**Screening crystals of space group R32 for a target band gap**

Among 9 crystals of space group R32, one is wanted with a band gap of 1.522 eV, give or take 0.200 eV. The band gap comes from optB86b-vdW calculations in VASP, run for one candidate at a time. Before these calculations, all structures had been relaxed with PBE.

To guide the choice, the mean atomic mass is known for all candidates:

```
candidate  mean atomic mass (u)
GeO2                       34.9
Zr3Mo3Bi2                 122.4
Zr3W3Bi2                  155.4
BaHfAl2O6                  46.6
LuAlO3                     50.0
YAlO3                      32.8
ScAlO3                     24.0
SnO2                       50.2
LaYAl2O6                   37.8
```

In earlier results for crystals of space group R32, the ones with a higher mean atomic mass mostly had a smaller band gap. This serves as a guide for the search.

The first candidate is Zr3W3Bi2, and its band gap comes out as 0.000 eV. The value falls short, so the search turns to Zr3Mo3Bi2, whose mean atomic mass is lower at 122.4 u. Its result is 0.000 eV. Since the result is below the target, a crystal with a lower mean atomic mass comes next. LuAlO3, at 50.0 u, gives 4.088 eV. That is above the target. Next comes SnO2, with a higher mean atomic mass of 50.2 u, and it gives 2.029 eV. Here the search comes to an end. Going by the rule that guided it and the results in hand, the crystal being sought would have a mean atomic mass between 50.2 u and 122.4 u. None of the candidates still untried falls there. For reference, the closest result was 2.029 eV, obtained for SnO2.